To find the strain along [010] under uniaxial stress for which the minimum direct gap of ZrCl4 (P2/c) is 3.54 eV (within 0.01 eV), I ran a series of PBE+D3(BJ) calculations in GPAW. Only -4.5, -3, -1.5 and 0 % can be used as settings.

A first run at 0 % results in 3.58 eV.

First run: an extreme setting, and the value is too high. There is nothing further out in that direction, so the search moves the other way. −1.5 % gives 3.54 eV.

This is within the tolerance of the target, so I stopped the search here.